# Setting the density of PdTe (NiAs type) through the pressure

This section determines, by calculation with PBE in VASP, the pressure that gives PdTe (NiAs type) a density of 9.035 g/cm³ to within 0.020 g/cm³. At settings other than 0, 1, 2 and 3 GPa, no runs could be done.

A first run is made at 1 GPa. It gives 8.906 g/cm³. It is known that pressure raises the density. With the current value too low, the search therefore moves to 3 GPa, where the result is 9.072 g/cm³. Since the results at 1 GPa and 3 GPa bracket the target, a run is made at 2 GPa, which lies between them. It yields 8.991 g/cm³. Of the two neighbouring settings 2 GPa and 3 GPa, whose results bracket the target of 9.035 g/cm³, neither lies within the tolerance. The best available value is 9.072 g/cm³, obtained at 3 GPa. A linear interpolation places the target at about 2.5 GPa.